We sought the share of Pb replaced by Sn at which the longitudinal speed of sound of PbTe (rock salt) reaches 3.39 km/s, within 0.03 km/s, using PBEsol calculations in VASP. Within this study, runs can be made at 0, 25, 50, 75 and 100 % and at no other setting.

A first calculation at 0 % results in 3.12 km/s. 25 % was tried next, because the first run, made at the end of the range of settings, gave a value that was too low and left candidates on one side only. It gave 3.24 km/s.

The linear estimate from the last two runs is about 56 %. Choosing the nearest setting, 50 %, gives 3.38 km/s. No further settings were tried, as this value falls within the tolerance. The search thus required three runs.